**Searching among crystals that contain phosphorus for a chosen elastic constant C33**

The question is which of 8 crystals that contain phosphorus has an elastic constant C33 of 130.9 GPa, to within 2.0 GPa. Candidates are calculated one after the other with PET-MAD-S 1.6 in UPET.

Earlier calculations give the mean nearest-neighbour distance of each candidate. The values are listed below.

```
candidate          mean nearest-neighbour distance (Å)
In5SbAsP3 (R3m)                                   2.59
Ga5SbAsP3 (R3m)                                   2.40
Al2In3As2P3 (R3m)                                 2.48
Al5SbAsP3 (R3m)                                   2.41
LuZn3As2P (P-6m2)                                 2.39
Ga5As2P3 (R3m)                                    2.38
Ga7AsP6 (R3m)                                     2.36
V2GaP (P6_3/mmc)                                  2.37
```

For crystals that contain phosphorus, the elastic constant C33 has mostly decreased as the mean nearest-neighbour distance increased in earlier results. The choice of the next candidate follows this pattern.

The calculation begins with V2GaP and yields 175.8 GPa. This result is too high. A crystal with a larger mean nearest-neighbour distance is taken next. This is Al2In3As2P3, with a mean nearest-neighbour distance of 2.48 Å, and it gives 130.6 GPa. This crystal is therefore the one sought, and the search ends.